**Share of Zr replaced by Al and the bulk modulus of ZrB2 (P6/mmm)**

This section determines the share of Zr replaced by Al at which ZrB2 (P6/mmm) has a bulk modulus of 195 GPa, within 2 GPa, using PET-OMAD-S in UPET 0.3.1. Runs are restricted to 0, 33.3, 66.7 and 100 %, and no intermediate settings can be computed.

Starting at 100 %, the calculation yields 185 GPa.

Because the opening run already used the outermost setting and came out too low, the search could move in one direction only. The next run used 66.7 %, with the result 196 GPa.

Since the result falls within the tolerance of the target, the search ends.